# Matching a required formation energy among crystals that contain lead

Task: find which of 9 crystals that contain lead has a formation energy of -1.256 eV/atom, within 0.060 eV/atom. Formation energy is calculated one candidate at a time with PBEsol in the unnamed plane-wave code. For each candidate, the volume per atom is available from earlier calculations. The values are as follows.

| candidate | structure | volume per atom (Å³) |
|---|---|---|
| SiPbO4 | F-43m | 24.216 |
| ZrSnPb2O6 | Pmm2 | 14.098 |
| Th2Pb2IBr11 | P1 | 36.749 |
| SiGe2Pb3 | P3m1 | 30.962 |
| Ti2SnPbO6 | I4mm | 13.005 |
| ThPbI2Br4 | Cc | 38.763 |
| ZrAl2PbO6 | R32 | 10.417 |
| Sc2ZrPbO6 | R32 | 12.621 |
| Pb2TeO5 | C2/m | 17.293 |

In earlier results for crystals that contain lead, the volume per atom and the formation energy mostly rise together. A candidate with a larger volume per atom is therefore expected to have a higher formation energy.

Candidate one, Sc2ZrPbO6, yields -2.879 eV/atom. The result is below target. Next is SiGe2Pb3, with a larger volume per atom of 30.962 Å³, giving 0.344 eV/atom. From a straight line through the last two points, the target lies at a volume per atom of roughly 21.857 Å³. SiPbO4, with 24.216 Å³, comes closest and gives -1.506 eV/atom. Search closed without a match after three runs. The results so far and the search rule indicate that the wanted crystal should have a volume per atom between 24.216 Å³ and 30.962 Å³. None of the untried candidates falls in that interval. Closest result: SiPbO4, at -1.506 eV/atom.